**Screening crystals that contain sulfur by density**

Here the search runs over 16 crystals that contain sulfur. The aim is a density of 6.87 g/cm³, within 0.20 g/cm³, and each candidate is calculated separately with PET-OMAD-S in UPET. What we know in advance is the mean atomic mass of each candidate, shown in the table below.

```
candidate,structure,mean atomic mass (u)
Ge3Sn3Te3SeS2,Cm,92
GeAs2Te2S2,I-4m2,77
Mg5SeS4,R3m,33
AlGaCu2S4,I-4,44
ZnHgSeS,P3m1,94
Mg6Te2SeS3,P3m1,48
Mg8Te3Se4S,R-3m,58
MgCdS2,I-42d,50
CdSnS2,P4/mmm,74
SrAgSF,P4/nmm,62
Zn4Cd6Te3SeS6,P1,80
Al2CdS4,spinel,42
MgCd3SeS3,R3m,67
SnPb3Se2S2,Pmm2,120
BaS,CsCl type,85
InTlS2,P6_3/mmc,96
```

Among crystals that contain sulfur, a higher mean atomic mass has mostly gone together with a higher density in earlier results, and the search makes use of this.

First we calculate MgCdS2, which gives 3.54 g/cm³.

Since the value is too low, the next candidate is InTlS2, with a higher mean atomic mass of 96 u. Its result is 6.82 g/cm³.

This crystal is therefore the one we were looking for.